# On the choice of share of Br replaced by Cl that gives CaBr2 (Pnnm) a desired band gap

This section follows a search for the share of Br replaced by Cl that gives CaBr2 (Pnnm) a band gap of 4.689 eV, within 0.030 eV, the band gap being calculated with PBEsol+SOC in GPAW 26.7.0. Before these calculations were made, the structures had been relaxed with a different method, PBEsol. The calculations, however, can be carried out only at the settings 0, 25, 50, 75 and 100 %, and the answer must therefore be sought among these values.

Starting at 75 %, one obtains 4.756 eV. Being too high, this calls for a change of setting, but its direction cannot be told from one run. A second run at 25 % gives 4.385 eV. The results at 25 % and 75 % enclose the target, and the run at 50 %, between these settings, gives 4.684 eV. The value is within the tolerance, so the search stops at this point.